Selecting among films with (110) faces by ionisation energy

The aim was to identify which of 11 films with (110) faces had an ionisation energy of 5.7 eV within 0.2 eV. Candidates were calculated one after the other with HSE06 in VASP 6.6.1. The crystal structures had been relaxed with PBE before these calculations. Earlier calculations had provided the band gap for every candidate, as summarised in the following table.

```
candidate      crystal structure                     film  band gap (eV)
SiCO4(110)                C222_1                    4.5 Å          8.333
C(110)                   diamond          6.3 Å, H-capped          3.007
InSb(110)                      –   9 Å, Sb at the surface          1.310
SiC(110)             zinc blende          6.2 Å, H-capped          3.448
KCl(110)               rock salt                   15.8 Å          5.548
InAgSe2(110)               I-42d                    4.4 Å          2.738
YSc2AlN4(110)                  –  10 Å, Al at the surface          1.456
SiO2(110)                 rutile                   12.0 Å          5.632
Ba2S3(110)                I4_1md                    6.5 Å          2.703
ZnTe(110)            zinc blende                   10.9 Å          2.498
ScAlN2(110)               P4/mmm                    4.3 Å          2.042
```

For films with (110) faces, earlier results indicated that the ionisation energy was mostly higher when the band gap was larger. The choice of candidates followed this trend.

First, 5.0 eV was obtained for InSb(110). Since the value fell short of the target, the next candidate was chosen with a larger band gap. The calculation for ScAlN2(110) (2.042 eV) yielded 4.2 eV. Against the expected tendency, ScAlN2(110) gave a value further from the target. The band gap was therefore not the only factor, and the search went on. To raise the result, we selected SiC(110), whose band gap of 3.448 eV was larger, and obtained 5.8 eV. This crystal was therefore identified as the one sought, and the search ended after three runs.